Using VASP with PBE, we screen 9 films that contain thallium one by one for an ionisation energy of 5.784 eV within 0.060 eV. From earlier calculations, the candidates have the following band gaps:

| candidate | crystal structure | film | band gap (eV) |
|---|---|---|---|
| KTlI2(110) | P4/mmm | 6.1 Å | 2.8 |
| Tl6TeO6(0001) | R-3 | 11.2 Å | 1.7 |
| Tl2Ag2AsCl(100) | Pmn2_1 | 9.2 Å | 0.5 |
| AlGaTlP3(010) | Imm2 | 6.0 Å | 0.4 |
| Tl2SnCl6(111) | Fm-3m | 11.9 Å | 2.6 |
| ScTlS2(11-20) | P6_3/mmc | 3.8 Å | 2.6 |
| TlAgSe(010) | Pnma | 7.0 Å | 1.1 |
| TlMo3Te3(0001) | P6_3/m | 9.2 Å | 0.2 |
| Tl2AsP(110) | – | 9 Å, P at the surface | 0.3 |

Earlier results for films that contain thallium show that a larger band gap mostly goes with a higher ionisation energy, which guides the choice.

We start with TlAgSe(010), whose ionisation energy comes out as 4.737 eV.

Since the value lies below the target, we turn to ScTlS2(11-20), whose band gap is larger at 2.6 eV. It gives 5.795 eV.

This crystal fulfils the requirement, and the search is complete after two runs.